Among 14 crystals of space group P4mm, we look for a volume per atom of 15.8 Å³. A deviation of up to 1.0 Å³ is accepted. Candidates are calculated one by one with PBE, using VASP 6.6.1.

The table below gives the mean atomic mass of all candidates. These values are known beforehand.

| candidate | mean atomic mass (u) |
|---|---|
| InSb2As3 | 97 |
| HoNb2As3 | 96 |
| Al5Co2Ni3 | 43 |
| TiPdBr3 | 79 |
| Mg3Te2O | 57 |
| PtTeSe3 | 112 |
| CsPbCl3 | 89 |
| Mn2Al2Cu | 45 |
| Be2Cd2S | 55 |
| SnBi3O | 152 |
| B3F2 | 14 |
| Zr2BiN2 | 84 |
| Ga2GeTeSe | 84 |
| Si2Ge3 | 55 |

Earlier results for crystals of space group P4mm show that a higher mean atomic mass mostly goes with a larger volume per atom. This guides the choice.

The first candidate is InSb2As3. Its volume per atom comes out at 24.9 Å³.

Too high. We move to a lower mean atomic mass and pick Mg3Te2O, whose mean atomic mass is 57 u. This gives 23.5 Å³.

This is too high. So the next crystal should have a lower mean atomic mass. We take B3F2, with mean atomic mass 14 u. It gives 10.0 Å³.

From a straight line through the two most recent points, a mean atomic mass of about 32 u is expected to meet the target. Among those left, Al5Co2Ni3 (43 u) is nearest, and its result is 11.9 Å³.

The result is below the target. Next: a crystal with a higher mean atomic mass, namely Be2Cd2S (55 u). Result: 22.1 Å³.

A straight line through the last two results reaches the target at a mean atomic mass near 48 u. The closest candidate still left is Mn2Al2Cu (45 u), which gives 15.6 Å³.

So the search ends with this crystal, close enough to 15.8 Å³.